For HfO2 (Pca2_1), the volume per atom depends on biaxial strain in the (001) plane. The aim is a value of 11.183 Å³, within 0.020 Å³. The calculations are done with CHGNet 0.3.0 in the chgnet package. The settings at which a calculation may be performed are restricted to -1.5, -0.75, 0, +0.75 and +1.5 %.

The first result is 11.312 Å³. It comes from the run at 0 %. So far the result was too high. It is known that stretching a crystal usually gives it more volume. That pointed to −0.75 % as the next setting. The run gave 11.197 Å³. This is within the tolerance. The search ends here.